Calculations with PBEsol in VASP 6.6.1 were used to locate the share of S replaced by Se at which the volume per atom of Na2S (antifluorite) came to 23.519 Å³, within 0.100 Å³. Only the settings 0, 25, 50, 75 and 100 % were available for the calculations.

At 50 %, the initial run resulted in 24.245 Å³. As the value lay above the target and its dependence on the setting was not yet known, a second point at 75 % was calculated. It gave 24.997 Å³. A linear estimate based on the last two runs gave about 26 %, and the next calculation was made at the nearest setting, 25 %. It gave 23.520 Å³. The result was accordingly accepted as matching the target of 23.519 Å³, and the search was stopped.